This section determines, by calculation with PBEsol in VASP, the pressure that gives MoP (WC type) a lattice parameter c of 3.1611 Å to within 0.0020 Å. At settings other than 0, 4, 8 and 16 GPa, no runs could be done.

At 0 GPa, the first calculation yields 3.1724 Å.

The current result is too high, and pressure usually shortens the lattice parameters. This fixes the side on which the next setting is chosen. At 8 GPa the calculation gives 3.1528 Å.

A linear estimate from the last two results places the target near 4.6 GPa. The run is made at 4 GPa, the closest available setting, and yields 3.1623 Å.

Since this value satisfies the tolerance, the search terminates after three runs.